Searching among crystals of four elements for a prescribed volume per atom

Calculations with MACE-MPA-0 in MACE 0.3.16 are performed on one candidate at a time to find which of 11 crystals of four elements has a volume per atom of 15.58 Å³, within 0.20 Å³. The table below lists the known mean atomic mass of each candidate.

| candidate | mean atomic mass (u) |
|---|---|
| Nb3CrC2N2 (P-6m2) | 47.8 |
| La2GaRuO6 (I4/m) | 54.5 |
| CaNbNO2 (P4mm) | 35.8 |
| InCuSn2O6 (R3) | 51.2 |
| La2AlGaO6 (P4/mbm) | 47.1 |
| NiCu3Au2Sn2 (Pm) | 110.1 |
| LaYBe3As4 (P-6m2) | 61.6 |
| HfGeSn2N4 (Cm) | 68.1 |
| LaLuSc2O6 (P-3m1) | 50.0 |
| TiAlWC (P6_3mc) | 67.7 |
| Li4H3ClO3 (P2_1/m) | 10.4 |

Among crystals of four elements, a higher mean atomic mass has been found in earlier results to go mostly with a larger volume per atom, and the selection was guided accordingly.

The first crystal examined is CaNbNO2, and its volume per atom is 13.87 Å³. The result lies below the target. Accordingly, Nb3CrC2N2, whose mean atomic mass of 47.8 u is higher, is calculated next and gives 10.73 Å³. The value for Nb3CrC2N2 does not follow the rule of thumb and lies further from the target. Other factors besides the mean atomic mass must therefore play a role, and the search goes on. To raise the result, a crystal with a higher mean atomic mass is selected: HfGeSn2N4 (68.1 u). Its calculation yields 15.65 Å³. This crystal is therefore the one that was sought, and the search was concluded after three runs.